Which of the films that contain boron has the wanted net spin moment per atom

There are 11 films that contain boron to choose from. We look for one with a net spin moment per atom of 0.990 μB, within 0.030 μB, calculating one candidate at a time with PBEsol in GPAW.

The mean nearest-neighbour distance of each candidate has been calculated before. The table that follows reports these results.

| candidate | crystal structure | film | mean nearest-neighbour distance (Å) |
|---|---|---|---|
| FeB(001) | Pnma | 4.0 Å | 1.87 |
| Mn2Fe3Ni5B10(010) | – | 7 Å, Mn at the surface | 1.92 |
| Cr2AlB2(100) | Cmmm | 5.8 Å | 2.00 |
| MnFeB2(010) | Pmc2_1 | 12.1 Å | 1.94 |
| Fe3Ni5Pd2B10(010) | – | 7 Å, Pd at the surface | 1.92 |
| Mn2GaB(010) | Pmn2_1 | 12.9 Å | 2.10 |
| CeNi2B2C(100) | I4/mmm | 5.4 Å | 1.83 |
| Fe2MoB4(001) | Immm | 6.3 Å | 1.94 |
| FeCoB2(010) | Pmc2_1 | 11.7 Å | 1.93 |
| FeNiB(110) | Fmmm | 7.1 Å | 2.04 |
| CrFeB2(010) | Pmc2_1 | 12.2 Å | 1.93 |

Earlier results for films that contain boron show that those with a larger mean nearest-neighbour distance mostly have a larger net spin moment per atom. This trend guides the choice of the next candidate.

1. The first candidate is Cr2AlB2(100). Its net spin moment per atom comes out as 0.417 μB.
2. Since the value is too low, the next candidate should have a larger mean nearest-neighbour distance. For Mn2GaB(010) (2.10 Å), the result is 1.002 μB.

The result falls within the tolerance around the target. This crystal is therefore the one looked for, found after two runs.